# Mn2Al6Cu3Re (C2/m) and strain along [001] under uniaxial stress: a step-by-step search for a wanted maximum atomic spin moment

Here we search for the strain along [001] under uniaxial stress that brings the maximum atomic spin moment of Mn2Al6Cu3Re (C2/m) to 2.40 μB, to within 0.01 μB. Each trial is a calculation with PBE in GPAW. Only 0, +1.5, +3 and +4.5 % are available as settings for the runs, and any answer must be chosen from among them.

Our first calculation, at 0 %, yields 2.32 μB. Since the first run sat at the edge of the available settings and its value was too low, all remaining candidates lie on one side. Of these, +3 % comes next, and it gives 2.46 μB. Using a straight line through the last two points, we estimate that the target lies at about +1.7 %. The run at +1.5 %, the nearest available setting, yields 2.40 μB. The result lies within the tolerance, which means the search is finished. Reaching 2.40 μB took three runs.